# Finding the biaxial strain in the (001) plane that gives ZrZn4Sb2As2 (P4/mmm) a chosen in-plane stress

At which biaxial strain in the (001) plane does the in-plane stress of ZrZn4Sb2As2 (P4/mmm) come to 1.565 GPa? The tolerance is 0.400 GPa. To answer this, I ran PBEsol calculations in VASP. Results can be computed for -3, -1.5, +1.5 and +3 %, but not for any other setting.

The search begins at +3 %. Here the result is 3.182 GPa.

So far the result is too high. Since more stretching needs more tensile stress, the next setting should be -1.5 %. The run with -1.5 % gives -1.997 GPa.

Following a straight line through the last two points, the target lies near +1.6 %. The next run is therefore at +1.5 %. It gives 1.805 GPa.

This is within the tolerance. The search is complete.

All runs are collected in the following table. They appear in the order in which they were done.

```
strain (%)  in-plane stress (GPa)
3                           3.182
-1.5                       -1.997
1.5                         1.805
```